This part of the data set asks at which biaxial strain in the (0001) plane the mean nearest-neighbour distance of TiMoS4 (P-3m1) reaches 2.398 Å, within 0.002 Å. The answer comes from calculations with PBE+D3(BJ) in GPAW. Within this data set, results can only be looked up at -1.5, 0, +1.5 and +3 %.

A first run is made at +1.5 %. It gives 2.422 Å. So far the value is too high. It is known that stretching a crystal usually moves its atoms apart. This points to 0 % as the next setting, and the run there gives 2.409 Å.

A linear estimate from the last two runs gives about -1.3 %. The next run is therefore at -1.5 %, the nearest available setting, and the result is 2.397 Å. The result is within the tolerance, so the search stops here.